At which biaxial strain in the (0001) plane does the in-plane stress of Zr3Hf2Se3S7 (P3m1) reach 1.841 GPa, to within 0.500 GPa? Calculations with rev-vdW-DF2 in VASP are used to find out. A run may be requested at -3, -1.5, +1.5 and +3 %, but not at any other setting.

We begin at -1.5 %, which gives -2.428 GPa.

The value so far is too low. Since more stretching needs more tensile stress, the next setting to try is +1.5 %, which gives 2.182 GPa.

This is within the tolerance of the target, and the search is complete.